The biaxial strain in the (10-10) plane needed for a chosen strain normal to the plane in SrGaSiH (P3m1)

The question is at which biaxial strain in the (10-10) plane the strain normal to the plane of SrGaSiH (P3m1) reaches −0.9 %, within 0.1 %. We answer it with r2SCAN calculations in VASP 6.6.1. The settings we can actually compute are -2.4, -1.2, +1.2 and +2.4 %, and no others.

The first calculation is at +1.2 %, and it gives −0.5 %.

The value so far is too high. Since a crystal that is stretched in a plane usually gets thinner across it, the next setting to try is +2.4 %, and it gives −1.0 %. The result matches −0.9 % within the tolerance, which ends the search after two runs.